# Finding the strain along [0001] under uniaxial stress at which MoN (NiAs type) has the desired mean nearest-neighbour distance

Calculations with PBEsol, run in SIESTA, are used to find the strain along [0001] under uniaxial stress that gives MoN (NiAs type) a mean nearest-neighbour distance of 2.1395 Å within 0.0010 Å. Calculations are possible at -4.5, -3, -1.5 and 0 % and at no other settings.

The first run, at −1.5 %, gives 2.1535 Å. It is known that stretching a crystal usually moves its atoms apart. With the current value too high, this points to −4.5 % as the next setting, which gives 2.1392 Å. This agrees with the target of 2.1395 Å within the tolerance. The search stops.